We want the biaxial strain in the (0001) plane at which the mean nearest-neighbour distance of Si4GeSnC4 (P3m1) comes to 2.0020 Å, give or take 0.0010 Å. Calculations with rev-vdW-DF2 in VASP 6.6.1 should tell us. The choice is restricted to the settings we can actually run, which are -0.75, 0, +0.75 and +1.5 %.

The first run, at -0.75 %, gives 1.9771 Å.

So far the result is too low. We know that stretching a crystal usually moves its atoms apart, so that points to 0 % as the next setting. It gives 1.9861 Å.

The straight line through the two most recent runs hits the target around +1.32 %. At +1.5 %, the nearest available setting, we get 2.0024 Å.

The search ends here, since this is within the tolerance. Total: three runs.

For reference, here are all the runs described above, in the order they were made:

```
strain (%)  mean nearest-neighbour distance (Å)
-0.75                                    1.9771
0                                        1.9861
1.5                                      2.0024
```